Which of 11 crystals that contain caesium has a transverse speed of sound of 1.24 km/s, within 0.03 km/s? We calculate the transverse speed of sound one candidate at a time with PET-OMAD-S in UPET. The table below lists the volume per atom of each candidate from earlier calculations.

```
candidate   structure  volume per atom (Å³)
CsK3Cl4         Pm-3m                 33.88
CsK3F4          Pm-3m                 21.19
CsK3Br4         Pm-3m                 38.82
CsRb3Br4        Pm-3m                 41.92
Cs2InAgBr6      Fm-3m                 32.52
Cs4IBr3         Im-3m                 40.17
Cs3RbBr4        Pm-3m                 45.06
CsAg2I3          Cmcm                 38.84
Cs2HgSnTe4      I-42m                 37.73
CsGeI3            R3m                 40.64
CsLaSe2          R-3m                 35.00
```

Among crystals that contain caesium, a larger volume per atom mostly goes with a lower transverse speed of sound, according to earlier results. This guides which candidate we try. We begin with CsK3F4 and obtain a transverse speed of sound of 2.11 km/s. Since the value is too high, we try CsK3Br4, which has a larger volume per atom (38.82 Å³). It gives 1.51 km/s. We need a lower result, so we take Cs3RbBr4, with a larger volume per atom of 45.06 Å³. The calculation gives 1.26 km/s. So this crystal is the one we look for, found after three runs.